The aim is to find the thickness of a film with (110) faces that brings the band gap of SiS2 (I-42d) to 2.355 eV, to within 0.006 eV. Each run is a calculation with PBE in VASP. Calculations are available only at 7.6, 9.5, 11.4 and 13.4 Å.

The calculation at 11.4 Å, the first in the series, gives 2.465 eV. The value is too high, and a single run does not tell which direction to take, so a second run follows at 7.6 Å, giving 2.352 eV. That is close enough to the target of 2.355 eV, and the search stops here.